# Searching crystals of space group P-43m for a crystal of given estimated Vickers hardness

Among 13 crystals of space group P-43m, find one with an estimated Vickers hardness of 8.44 GPa (tolerance 0.50 GPa). Calculations: MACE-MPA-0 in MACE 0.3.16, one candidate per run.

Previous calculations provide the bulk modulus for each candidate, listed below.

| candidate | bulk modulus (GPa) |
|---|---|
| In4PN3 | 108 |
| B4PN3 | 222 |
| AlB3P4 | 111 |
| Ge7Sn | 65 |
| Ga4Sb3As | 50 |
| Ga3BAs4 | 72 |
| Ga4SbAs3 | 54 |
| Si7Sn | 81 |
| In4As3N | 60 |
| Ga3AlAs4 | 69 |
| Al4Sb3As | 56 |
| SiC7 | 268 |
| GaIn3P4 | 70 |

Among crystals of space group P-43m, those with a higher bulk modulus have mostly had a higher estimated Vickers hardness in earlier results. That guides which candidate to try.

1. The first candidate is GaIn3P4, with an estimated Vickers hardness of 4.73 GPa.
2. Too low. A higher bulk modulus should help, so the next candidate is In4PN3, with a bulk modulus of 108 GPa. It gives 5.63 GPa.
3. By a linear estimate the target needs a bulk modulus of about 227 GPa. I ran B4PN3 (222 GPa), the nearest remaining, and got 15.52 GPa.
4. Too high. A lower bulk modulus should help, so AlB3P4 (111 GPa) comes next and yields 8.24 GPa.

It matches 8.44 GPa, which ends the search after four runs.